# Effective electron mass among crystals that contain aluminium

The task is to find, among 13 crystals that contain aluminium, one with an effective electron mass of 0.139 mₑ, within 0.010 mₑ. Candidates are calculated one by one with MS2 in GPAW. Below are the candidates with their band gap, taken from earlier calculations.

<table>
<tr><th>candidate</th><th>band gap (eV)</th></tr>
<tr><td>Al2SbAs (P3m1)</td><td>0.91</td></tr>
<tr><td>SrAlGeH (P3m1)</td><td>0.93</td></tr>
<tr><td>Al4Sb2AsP (I-42m)</td><td>1.09</td></tr>
<tr><td>AlSb (zinc blende)</td><td>1.52</td></tr>
<tr><td>ScAlN2 (P-4m2)</td><td>2.35</td></tr>
<tr><td>AlIn2P3 (I-4m2)</td><td>1.80</td></tr>
<tr><td>AlN (zinc blende)</td><td>3.63</td></tr>
<tr><td>AlAs (zinc blende)</td><td>1.80</td></tr>
<tr><td>AlGaAg2Te4 (I-4)</td><td>1.04</td></tr>
<tr><td>Cs2AlGaS4 (C2)</td><td>3.77</td></tr>
<tr><td>AlIn2AsP2 (P3m1)</td><td>1.09</td></tr>
<tr><td>GaAlN2 (P-4m2)</td><td>2.88</td></tr>
<tr><td>AlGaInAsP2 (Pmm2)</td><td>1.68</td></tr>
</table>

We rely on a trend seen in crystals that contain aluminium. There, the effective electron mass is mostly larger when the band gap is larger. The trend applies only to crystals that contain aluminium.

AlGaInAsP2 is calculated first and gives 0.225 mₑ. Too high. Next comes Al4Sb2AsP, whose band gap is smaller at 1.09 eV. Its result is 0.240 mₑ. Contrary to the rule of thumb, Al4Sb2AsP moved the result away from the target. The band gap does not account for everything. More candidates follow. Since the result is too high, the next choice is Al2SbAs, with a smaller band gap of 0.91 eV. The calculation gives 0.146 mₑ. This is within the tolerance. The search is complete.